The transverse strain of BaSrCaMgSi2O8 (P3m1) is to be brought to −0.29 %, within 0.06 %, by choosing the strain along [0001] under uniaxial stress. The calculations use UPET with PET-OMAD-S. Calculations can be done at -3, -1.5, +1.5 and +3 % and at no other setting.

The first run, at −3 %, gives 0.67 %.
It is known that a crystal that is stretched in one direction usually shrinks across it. With the current value too high, the search continues at +1.5 %, which yields −0.30 %.
This agrees with −0.29 % to within the tolerance, and the search is complete.
An interpolation between runs puts the exact value of −0.29 % at about +1.45 %.